### Which of the crystals of two elements has the c-axis thermal expansion coefficient at 300 K we are after?

We have 10 crystals of two elements and want the one with a c-axis thermal expansion coefficient at 300 K of 6.54 ×10⁻⁶/K, allowing 0.50 ×10⁻⁶/K. The c-axis thermal expansion coefficient at 300 K is calculated with PBEsol in VASP for one candidate at a time. For each candidate, the shear modulus is known from earlier calculations, as shown in the table.

\begin{tabular}{lr}
\hline
candidate & shear modulus (GPa) \\
\hline
TaAs2 (I4/mmm) & 92.1 \\
PtPb (NiAs type) & 35.1 \\
V2Sn (I4/mmm) & 81.6 \\
AlNi (WC type) & 77.2 \\
TaSi2 (I4/mmm) & 148.4 \\
LiPd (WC type) & 38.7 \\
CaZn5 (P6/mmm) & 46.9 \\
SiC (wurtzite) & 184.7 \\
CaSe (P6\_3/mmc) & 11.4 \\
SiC (P-6m2) & 157.8 \\
\hline
\end{tabular}

For crystals of two elements, a higher shear modulus mostly goes with a smaller c-axis thermal expansion coefficient at 300 K, according to earlier results. This helps us decide which candidate to try. We start with CaZn5. Its c-axis thermal expansion coefficient at 300 K is 14.59 ×10⁻⁶/K. The result is above the target. We therefore pick a crystal with a higher shear modulus, SiC (P-6m2) (157.8 GPa), and get 1.94 ×10⁻⁶/K. The result is below the target. We therefore pick a crystal with a lower shear modulus, TaAs2 (92.1 GPa), and get 11.27 ×10⁻⁶/K. That is too high, so the next candidate should have a higher shear modulus: TaSi2, with 148.4 GPa. It gives 7.51 ×10⁻⁶/K. The search ends here without a hit. The rule that guided it, combined with what we computed, points to a shear modulus somewhere from 148.4 GPa to 157.8 GPa. There is no untried candidate in that interval, so we stop. For the record, the closest result was the one for TaSi2, at 7.51 ×10⁻⁶/K.